**Picking one of the crystals of space group R-3m by its band gap**

Which of 9 crystals of space group R-3m has a band gap of 0.464 eV, within 0.100 eV? The band gap is computed one candidate at a time with PBEsol+D3(BJ) in GPAW 26.7.0. Relaxation was done separately, with PBE+D3(BJ). Candidates and their known mean atomic mass:

| candidate | mean atomic mass (u) |
|---|---|
| GaS | 51 |
| Sb | 122 |
| Cd2I3Cl | 107 |
| Bi2TeSe2 | 141 |
| CdCl2 | 61 |
| Sb2Se3 | 96 |
| Sb2Te3 | 125 |
| CdBr2 | 91 |
| In2Te3 | 122 |

Going by past results for crystals of space group R-3m, those with a higher mean atomic mass mostly show a smaller band gap, and the candidate is chosen accordingly.

First candidate Cd2I3Cl, result 1.816 eV.

Too high. A higher mean atomic mass should help, so Bi2TeSe2 (141 u) comes next and yields 0.497 eV.

That is the one, so no further candidates need to be checked.